## Which crystal fits? A target effective electron mass among crystals of space group C2

Which of 9 crystals of space group C2 has an effective electron mass of 0.93 mₑ, within 0.04 mₑ? We calculate the effective electron mass for one candidate at a time. Each run uses LDA in GPAW. These calculations start from structures relaxed with PBEsol.

Previous calculations provide the minimum direct gap for all candidates. They are listed in the following table.

\begin{tabular}{lr}
\hline
candidate & minimum direct gap (eV) \\
\hline
Li2Ga2TeO3 & 1.840 \\
TiGeO4 & 4.157 \\
Si2CO6 & 6.333 \\
TiGe2O6 & 4.160 \\
Zn2BeHgTe4 & 0.872 \\
Li2Ga2TeSe3 & 1.864 \\
AlGa2In3P6 & 1.097 \\
GeC3O8 & 4.143 \\
Si4GeSnO12 & 3.724 \\
\hline
\end{tabular}

Earlier data on crystals of space group C2 help here. In these, the effective electron mass is mostly larger where the minimum direct gap is larger. This tells us which candidate to try.

First comes TiGeO4. The calculated effective electron mass is 3.30 mₑ. Too high. We move to a smaller minimum direct gap and choose Zn2BeHgTe4 (0.872 eV). The result is 0.08 mₑ. Draw a straight line through the last two points. It meets the target at a minimum direct gap of about 1.739 eV. We take Li2Ga2TeO3, with 1.840 eV, which gives 0.36 mₑ. A straight line through the last two results puts the target at a minimum direct gap of about 3.811 eV. Of the remaining candidates, Si4GeSnO12 comes nearest, with 3.724 eV. It gives 0.91 mₑ. This is the crystal we were looking for. The search stops here.